A crystal with a target elastic constant C44 among crystals that contain tellurium

Which of 9 crystals that contain tellurium has an elastic constant C44 of 30.9 GPa, within 0.8 GPa? I worked through them one at a time with r2SCAN+D4 calculations in VASP 6.6.1.

Here is the volume per atom for each candidate, taken from earlier calculations:

```
candidate             volume per atom (Å³)
CdTe (zinc blende)                   34.81
CsKTe (half-Heusler)                 53.16
BeTe (zinc blende)                   22.42
BiSbTe2S (R3m)                       30.73
MgHgTe2 (P3m1)                       34.24
Bi2Te3 (R-3m)                        35.29
MgTe (zinc blende)                   33.34
ZnTe (zinc blende)                   28.19
Mg4Te3Se (P3m1)                      31.40
```

Earlier results for crystals that contain tellurium suggest that the elastic constant C44 is mostly lower when the volume per atom is larger. That guided my choice. For MgTe, my first candidate, the elastic constant C44 is 19.3 GPa. The value is too low, so ZnTe is tried next for its smaller volume per atom of 28.19 Å³. It gives 31.2 GPa. This is the one, and the search ends here.